## The density of crystals of space group R-3m and the search for a wanted value

The question here is which of 13 crystals of space group R-3m has a density of 4.8 g/cm³, within 0.3 g/cm³. The density is calculated with MACE-MPA-0 in MACE 0.3.16, for one candidate at a time. The mean atomic mass is already known for every candidate and is listed in the table below.

| candidate | mean atomic mass (u) |
|---|---|
| HfSn | 148.60 |
| MgCu4O5 | 35.85 |
| BaMgSe2 | 79.89 |
| ZnPb6Se7 | 132.96 |
| Li3NbFe3O8 | 27.28 |
| Al4Ge | 36.11 |
| SrPbF4 | 61.80 |
| ZrVC2 | 41.55 |
| NaCoO2 | 28.48 |
| NiCu4 | 62.58 |
| Ta3W2C5 | 97.06 |
| Cd2PI | 95.67 |
| AlAg4 | 91.69 |

Among crystals of space group R-3m, a higher mean atomic mass has mostly gone together with a higher density in earlier results. The search makes use of this tendency.

We begin with ZnPb6Se7, for which the calculation gives 7.8 g/cm³.

Being too high, this points towards a lower mean atomic mass. The candidate Cd2PI, with a mean atomic mass of 95.67 u, gives 6.1 g/cm³.

A straight line through the last two results puts the target at a mean atomic mass of about 67.15 u. Of the candidates left, NiCu4 comes nearest, with 62.58 u, and it gives 8.8 g/cm³.

The result for NiCu4 has moved away from the target, against the rule of thumb, so the mean atomic mass cannot be all that counts. The search nevertheless goes on. As the last result is too high, we move to Li3NbFe3O8, whose mean atomic mass is lower at 27.28 u, and obtain 4.2 g/cm³.

The last two results, read as a straight line, place the target at a mean atomic mass of about 31.88 u. This points to NaCoO2, the nearest of the remaining candidates at 28.48 u, which gives 4.7 g/cm³.

With this value inside the tolerance, the crystal in question has been found.